**Finding the number of layers that gives InS (R-3m) the required band gap**

Target: a band gap of 0.758 eV for InS (R-3m), within 0.040 eV. Setting varied: number of layers. Method: rVV10 in the unnamed code. Only the settings 1, 2, 3 and 4 layers can be used here, so any value in between has to be judged from these runs.

Run 1 is at 1 layer and yields 1.485 eV. Starting from an extreme setting, the first result was too high. Settings on that side are exhausted by definition, so we move inward to 2 layers. The result there is 1.000 eV. The last change helped but fell short. Pushing on to 3 layers yields 0.784 eV. That result is close enough to the target, and the search ends.